Our aim is a band gap of 1.897 eV for HfTi3O8 (C2/m), within 0.090 eV. The setting to vary is the share of Ti replaced by Zr, and each run is an AM05 calculation in VASP 6.6.1. Runs can be done at 0, 33.3, 66.7 and 100 %, but not at any setting in between or beyond.

The search begins at 66.7 %, with a result of 2.460 eV. Since the result is too high and the direction is not yet known, we make a second run at 33.3 %. The result is 2.125 eV. A straight line through the last two runs reaches the target at about 11 %. The nearest available setting is 0 %, which gives 1.908 eV. That falls close enough to 1.897 eV, and the search is done.